The task is to find which of 15 crystals that contain indium has a phonon-limited hole mobility at 300 K of 218.05 cm²/(V s), within 10.00 cm²/(V s). We shall calculate the phonon-limited hole mobility at 300 K with r2SCAN in VASP, taking one candidate after another. Mobilities combine HSE06 bands (VASP) with GGA electron–phonon couplings (Quantum ESPRESSO). Here is the band gap of each candidate, as found in earlier calculations.

```
candidate	band gap (eV)
InAlN2 (Pmn2_1)	1.490
MgZrInIr (F-43m)	0.880
InBN2 (P-4m2)	1.121
In3AsP2 (I-4m2)	0.687
Al2InAs3 (P3m1)	1.375
GaInAsP (Pmm2)	0.716
AlIn2Sb3 (P3m1)	0.549
AlGa2InP4 (P-42m)	1.784
InAlN2 (Pmc2_1)	1.798
Sc3InN4 (Cmmm)	1.169
Y2AlInN4 (P3m1)	1.487
InCdPS (R3m)	1.146
Al2InP3 (P3m1)	1.581
AlIn2As3 (P3m1)	0.687
AlGaInP3 (P3m1)	1.508
```

We can use earlier results for crystals that contain indium here: those with a larger band gap mostly have a lower phonon-limited hole mobility at 300 K, so this guides the choice.

The first candidate is InAlN2 (Pmn2_1). Its phonon-limited hole mobility at 300 K comes out as 42.63 cm²/(V s).

That falls short of the target, so we choose a candidate with a smaller band gap, namely Sc3InN4 at 1.169 eV. The calculation gives 90.51 cm²/(V s).

We are below the target, so we go to MgZrInIr, whose band gap is smaller at 0.880 eV. This gives 92.93 cm²/(V s).

Since the value is too low, we look for a smaller band gap. In3AsP2 has 0.687 eV, and its result is 216.45 cm²/(V s).

This is close enough, so this crystal is our answer after four runs.